**On the dependence of the density of WP2 (C2/m) on strain along [001] under uniaxial stress**

The aim is to find, by calculation with PET-OMAD-S in UPET, the strain along [001] under uniaxial stress for which the density of WP2 (C2/m) equals 9.329 g/cm³ within 0.006 g/cm³. Calculations are available at 0, +1, +2 and +3 % and at no other settings.

We begin at 0 %, where the calculation yields 9.399 g/cm³.
The value so far is too high. Since stretching a crystal usually lowers its density, the next setting is +1 %, which gives 9.363 g/cm³.
The linear estimate from the last two runs is about +1.9 %, and the nearest available setting, +2 %, yields 9.326 g/cm³.
Here the result agrees with the target of 9.329 g/cm³ to within the tolerance, and the search closes after three runs.

In the table below, the runs are listed once more, in the order in which they were performed.

| strain (%) | density (g/cm³) |
|---|---|
| 0 | 9.399 |
| 1 | 9.363 |
| 2 | 9.326 |